Finding the strain along [0001] under uniaxial stress that gives AlIn6Sb7 (R3m) a target volume per atom

At which strain along [0001] under uniaxial stress does the volume per atom of AlIn6Sb7 (R3m) reach 34.504 Å³, within 0.040 Å³? We answer this with r2SCAN calculations in VASP. Only -2, -1, 0, +1 and +2 % can be chosen as settings for a run.

At 0 %, the starting point, the result is 34.383 Å³. The value so far is too low. Since stretching a crystal usually gives it more volume, the next run uses +1 %, which gives 34.576 Å³. The target of 34.504 Å³ falls between the results for 0 % and +1 %, but both miss it by more than the tolerance. Of the two, +1 % is closer, giving 34.576 Å³. Interpolating linearly between them, we would reach 34.504 Å³ at about +0.6 %.